Selecting one of the crystals that contain lead by maximum zone-centre phonon frequency without LO shift

Among 12 crystals that contain lead, I searched for one with a maximum zone-centre phonon frequency without LO shift within 30 cm⁻¹ of 730 cm⁻¹, calculating the candidates one at a time with r2SCAN in the unnamed plane-wave code.

The table below gives the known mean atomic mass of every candidate.

<table>
<tr><th>candidate</th><th>structure</th><th>mean atomic mass (u)</th></tr>
<tr><td>LiPbBO4</td><td>I-4</td><td>41.28</td></tr>
<tr><td>TiPb2O6</td><td>C222</td><td>62.03</td></tr>
<tr><td>Ca3PbF8</td><td>Pm-3m</td><td>39.95</td></tr>
<tr><td>Pb4Se3S</td><td>P-6m2</td><td>137.22</td></tr>
<tr><td>CaPbO3</td><td>R-3</td><td>59.05</td></tr>
<tr><td>SiPb6O8</td><td>F-43m</td><td>93.29</td></tr>
<tr><td>LaScPb</td><td>I4/mmm</td><td>130.36</td></tr>
<tr><td>SiGe2PbO8</td><td>Pmmm</td><td>42.38</td></tr>
<tr><td>PbSb2O6</td><td>P-31m</td><td>60.75</td></tr>
<tr><td>PbTe</td><td>rock salt</td><td>167.40</td></tr>
<tr><td>MgPb2S3</td><td>P-3m1</td><td>89.15</td></tr>
<tr><td>CdPbTeSe</td><td>P3m1</td><td>131.55</td></tr>
</table>

For crystals that contain lead, earlier results indicate that a higher mean atomic mass mostly goes with a smaller value of maximum zone-centre phonon frequency without LO shift, and I chose the candidates with this in mind.

A first run for Pb4Se3S gives 177 cm⁻¹. Too low, so I looked for a lower mean atomic mass and took TiPb2O6 (62.03 u). The result is 902 cm⁻¹. A straight line through the last two results puts the target at a mean atomic mass of about 79.87 u. Of the remaining candidates, MgPb2S3 comes closest (89.15 u), and it gives 285 cm⁻¹. Outcome of the search: no crystal found. Judging from the results and the rule I followed, the mean atomic mass of the wanted crystal should lie between 62.03 u and 89.15 u, yet no remaining candidate has a value there. Closest result: TiPb2O6, 902 cm⁻¹.